We seek the pressure for which the mean nearest-neighbour distance of KBiO2 (R-3m) equals 2.46 Å within 0.01 Å. The calculations are done with r2SCAN using VASP. The set of possible settings was limited to 0, 2.5, 5 and 7.5 GPa.

Run one is at 0 GPa, with a result of 2.52 Å. The value obtained so far is too high. Since pressure usually brings the atoms closer together, the search moves to 5 GPa. This run gives 2.48 Å. A linear estimate from the last two points puts the target near 7.5 GPa. We run at 7.5 GPa, the closest setting available. The result is 2.46 Å. The result is within the tolerance. No further runs are needed.